For TiTa2C3 (P-3m1), the strain along [0001] under uniaxial stress that brings the uniaxial stress to −13.71 GPa within 1.00 GPa was sought through calculations with PBEsol in VASP 6.6.1. Results can be obtained at -3, -1.5, +1.5 and +3 %, and at no other settings.

Initially, a value of 13.25 GPa was obtained at +3 %. The result up to this point was too high. This, together with the fact that more stretching needs more tensile stress, led to +1.5 % being calculated next, and 6.88 GPa was obtained. A straight line through the last two runs reaches the target at about −3.3 %. The nearest available setting, −3 %, gave −14.30 GPa. The search was concluded at −3 %, where −14.30 GPa meets the target, after three runs.